Here the question is which of 11 indium-doped crystals gives a substitution energy of 9.4 eV. A deviation of 0.2 eV is allowed. The substitution energy is calculated candidate by candidate, using PET-MAD-S 1.6 in UPET 0.3.1.

The table below shows the change in volume per atom for each candidate. These values come from earlier calculations.

```
candidate   crystal structure                      defect  change in volume (%)
MgGa2O4                spinel  In-doped, cell of 28 atoms                 2.763
Si2GeC                   Pmm2  In-doped, cell of 32 atoms                 2.304
AuPd                   P4/mmm  In-doped, cell of 32 atoms                 0.802
Ti2ZnPd                  P4mm  In-doped, cell of 32 atoms                 1.501
Al2Cu                    P2/m  In-doped, cell of 36 atoms                 1.755
YSc5N6                   P2/m  In-doped, cell of 24 atoms                 1.275
TiN                 rock salt  In-doped, cell of 32 atoms                 2.083
BN                   wurtzite  In-doped, cell of 72 atoms                 3.856
Si4GeSn2C5                 Pm  In-doped, cell of 24 atoms                -0.296
Si7Sn                   P-43m  In-doped, cell of 32 atoms                 1.919
CdSnP2                    R3m  In-doped, cell of 28 atoms                 0.408
```

For indium-doped crystals, earlier results link two properties. When the change in volume per atom is larger, the substitution energy is mostly higher. The search follows this trend. First comes In-doped Ti2ZnPd. Its result is 0.3 eV. The value falls short. So the search moves to a larger change in volume per atom. Next is In-doped BN, with 3.856 %. It yields 9.3 eV. This is the crystal we were looking for.